Finding the right share of Si replaced by Sn for a chosen lattice parameter b in Si3Ge7 (Imm2)

The goal is a lattice parameter b of 21.2538 Å for Si3Ge7 (Imm2), give or take 0.0600 Å. The question is what share of Si replaced by Sn gets there. We use PET-OMat-S calculations in UPET to find out. Runs were possible at a fixed set of settings only. These were 0, 33.3, 66.7 and 100 %.

The search begins at 66.7 %, with a result of 20.9185 Å. The result is below the target. We need a second point to learn the direction. At 100 %, we get 21.2925 Å. This is close enough to the target of 21.2538 Å. The search stops after two runs.